The aim is to identify which of 11 crystals of four elements has a band gap of 1.5 eV, to within 0.1 eV. The band gap is calculated with r2SCAN+D3(BJ) in VASP, one candidate at a time. The calculations were performed on crystal structures that had first been relaxed with PBEsol. The mean atomic mass of each candidate is already known and is listed in the following table.

```
candidate            mean atomic mass (u)
Al3SbAsP (P3m1)                     51.43
Na5LiBr2Cl4 (C2)                    35.29
AlGaInSb3 (Imm2)                    96.13
Al2InAsP2 (Imm2)                    50.94
SbAsTe2Se (Imm2)                   106.17
Ga2In4Sb3As3 (Cm)                   99.06
Ga2In4Sb3As3 (Amm2)                 99.06
Rb2InAgCl6 (Fm-3m)                  60.63
AlGaSbAs (R3m)                      73.35
AlIn2Sb2P (I-4m2)                   88.52
Al4Ga3In3Sb10 (Pm)                  93.96
```

Earlier results for crystals of four elements show that those with a higher mean atomic mass mostly have a smaller band gap. This tendency guides the choice of candidates here. The first candidate is Al4Ga3In3Sb10, with a band gap of 0.6 eV. To raise the result, a candidate with a lower mean atomic mass is selected, namely AlGaSbAs (73.35 u). It yields 0.0 eV. This departs from the rule of thumb: the result for AlGaSbAs lies further from the target, so factors other than the mean atomic mass must also play a part. Since the result falls short of the target, the next candidate is chosen with a lower mean atomic mass. This is Al2InAsP2, with a mean atomic mass of 50.94 u, and its calculation yields 1.5 eV. The result matches the target of 1.5 eV within the tolerance, so this crystal is identified as the one sought.